**How the lattice parameter a of Si5SnPbC5 (P3m1) responds to pressure**

We seek the pressure for which the lattice parameter a of Si5SnPbC5 (P3m1) equals 3.0969 Å within 0.0010 Å. The calculations are done with rev-vdW-DF2 using VASP 6.6.1. The set of possible settings was limited to 0, 1, 2 and 4 GPa.

Run one is at 1 GPa, with a result of 3.1141 Å. The value obtained so far is too high. Since pressure usually shortens the lattice parameters, the search moves to 2 GPa. This run gives 3.1082 Å. The last two runs suggest, on a straight line, a setting of about 3.9 GPa. The closest available choice is 4 GPa, which gives 3.0970 Å. This value meets the target of 3.0969 Å within the tolerance. The search is complete.